## Searching crystals that contain hafnium for a chosen formation energy

Which of 12 crystals that contain hafnium has a formation energy of -3.45 eV/atom, within 0.10 eV/atom? To find out, the formation energy is calculated with HSE06 in the unnamed code, one candidate at a time. Earlier calculations give the mean nearest-neighbour distance of each candidate, as listed below.

```
candidate           mean nearest-neighbour distance (Å)
Hf2Co4SiGe3 (Amm2)                                 2.36
Hf5NbB4 (P4/m)                                     2.28
HfTi2VN4 (Pmm2)                                    2.11
Ba2ZrHfO6 (P4/mmm)                                 2.26
ZrHfV4 (Cm)                                        2.50
HfTe (WC type)                                     2.89
HfZnN2 (P3m1)                                      2.03
SrHf2PbO6 (Imm2)                                   2.17
Hf3TaSiGe (Aem2)                                   2.70
Hf2AlN (R-3m)                                      2.41
Zr2HfTiO8 (Cmm2)                                   2.02
HfCo2SiGe (Cmcm)                                   2.35
```

The search is guided by earlier results for crystals that contain hafnium, in which a larger mean nearest-neighbour distance usually came with a higher formation energy.

1. Calculated first, HfTe yields a formation energy of -0.83 eV/atom.
2. The result is too high. Aiming lower, we pick a candidate with a smaller mean nearest-neighbour distance, namely HfCo2SiGe with 2.35 Å, and obtain -0.44 eV/atom.
3. The result for HfCo2SiGe moved away from the target, against the rule of thumb, so mean nearest-neighbour distance is not all that counts. The search continues. Since the result is too high, the search turns to Zr2HfTiO8, whose mean nearest-neighbour distance is smaller at 2.02 Å. Its result is -3.45 eV/atom.

That matches the target of -3.45 eV/atom within the tolerance, so the search ends with this crystal.